## Finding a crystal with a chosen estimated Vickers hardness among crystals that contain indium

Which of 11 crystals that contain indium has an estimated Vickers hardness of 5.4 GPa, within 0.2 GPa? To find out, I calculated the estimated Vickers hardness with MACE-MPA-0 in MACE for one candidate after another.

For reference, this table shows the formation energy of each candidate from earlier calculations.

| candidate | structure | formation energy (eV/atom) |
|---|---|---|
| AlGaInSb3 | Cm | -0.1436 |
| GaIn2Sb2P | Imm2 | -0.1432 |
| GaIn2As3 | Cm | -0.2644 |
| Ga2In3AsP4 | R3m | -0.2750 |
| AlGaIn2N4 | P-42m | -0.4251 |
| Al2GaIn2As2P3 | Pm | -0.3747 |
| AlGa2InSb4 | Cm | -0.1477 |
| GaIn3P4 | Pmm2 | -0.2669 |
| GaIn3As4 | P3m1 | -0.2597 |
| Al2In4B2SbAs7 | Amm2 | -0.0515 |
| AlIn2N3 | I-4m2 | -0.4006 |

Earlier results show that, among crystals that contain indium, a higher formation energy mostly goes with a lower estimated Vickers hardness. This guided which candidate I tried next.

The first candidate was AlGa2InSb4. Its estimated Vickers hardness came out as 3.5 GPa. Too low. I picked GaIn3As4 next, with a lower formation energy of -0.2597 eV/atom, and obtained 3.6 GPa. To bring the value up, I turned to a crystal with a lower formation energy. That was Al2GaIn2As2P3, at -0.3747 eV/atom, which gave 4.9 GPa. From a linear estimate through the last two results, the target lies near a formation energy of -0.4189 eV/atom. The closest remaining candidate is AlGaIn2N4, at -0.4251 eV/atom. It gave 9.5 GPa. A straight line through the last two results puts the target at a formation energy of about -0.3802 eV/atom. Of the candidates left, AlIn2N3 comes nearest with -0.4006 eV/atom, and it gave 9.2 GPa. After five runs, I stopped the search without a match. Judging from the results so far and the rule that guided the search, the wanted crystal should have a formation energy between -0.4006 eV/atom and -0.3747 eV/atom, but none of the untried candidates lies in that range. The closest result was that of Al2GaIn2As2P3, at 4.9 GPa.